Finding the biaxial strain in the (001) plane that gives MgZnAl4O8 (F-43m) the wanted density

At which biaxial strain in the (001) plane does the density of MgZnAl4O8 (F-43m) reach 3.960 g/cm³, within 0.006 g/cm³? We answer this with PBE calculations in VASP. We pick the answer from 0, +1.2, +2.4 and +3.6 %, because those are the only settings we can run.

Our first run uses +1.2 % and returns 3.921 g/cm³. So far the result is too low. We know that stretching a crystal usually lowers its density, so the next run uses 0 % and gives 3.963 g/cm³. That is close enough to the target of 3.960 g/cm³, and the search ends.